# Searching crystals that contain indium for a target band gap

Target: a band gap of 1.7 eV ± 0.1 eV, sought among 9 crystals that contain indium. Each candidate is a separate HSE06@PBE calculation in GPAW 26.7.0. Structures were taken as relaxed with PBEsol prior to the calculations reported here. Known values of mean atomic mass for all candidates:

| candidate | structure | mean atomic mass (u) |
|---|---|---|
| Al2In3As2P3 | Cm | 64 |
| InB3N4 | P-43m | 25 |
| AlIn3Cd2O8 | R-3m | 52 |
| AlGa5In2As8 | I-4m2 | 75 |
| AlGaInN3 | Imm2 | 42 |
| Al2GaIn3P6 | P3m1 | 54 |
| SrLiAlIn2P4 | P-42m | 53 |
| GaInS3 | Cc | 56 |
| Ga5In3P8 | Pm | 59 |

Earlier results for crystals that contain indium show that those with a higher mean atomic mass mostly have a smaller band gap, and this guided the choice of candidates.

The search begins with Ga5In3P8, whose band gap comes out at 1.9 eV. To bring the value down, a candidate with a higher mean atomic mass is needed. Al2In3As2P3, whose mean atomic mass is 64 u, gives 1.7 eV. That matches 1.7 eV closely enough, so the search stops after two runs.